**Finding the strain along [001] under uniaxial stress at which Al3AsP2 (Imm2) reaches a chosen volume per atom**

For Al3AsP2 (Imm2), we look for the strain along [001] under uniaxial stress at which the volume per atom comes to 21.212 Å³, allowing a deviation of 0.010 Å³. Each run uses PBEsol in Quantum ESPRESSO 7.5. Calculations are available only at the following settings: -1, 0, +1 and +2 %.

At +1 %, the first result is 21.282 Å³. So far the result is too high. We know that stretching a crystal usually gives it more volume. Following that, the next run uses 0 % and yields 21.212 Å³. Since this result is within the tolerance of the target, no further run is needed.